We want to find the pressure at which Li2AuSn (F-43m) has a volume per atom of 16.44 Å³, give or take 0.06 Å³. To get there we run PBEsol calculations in GPAW 26.7.0. The list of possible settings is short: 0, 1.5, 3, 4.5 and 6 GPa. Nothing outside that list can be run.

A first run at 6 GPa gives 15.56 Å³. The result is too low. It helps to recall that pressure lowers the volume per atom. Following that, we try 4.5 GPa, which gives 15.82 Å³.

Putting a straight line through the last two results puts the target at roughly 0.9 GPa. The closest setting is 1.5 GPa, and there we get 16.42 Å³. That is within the tolerance, and the search stops after three runs.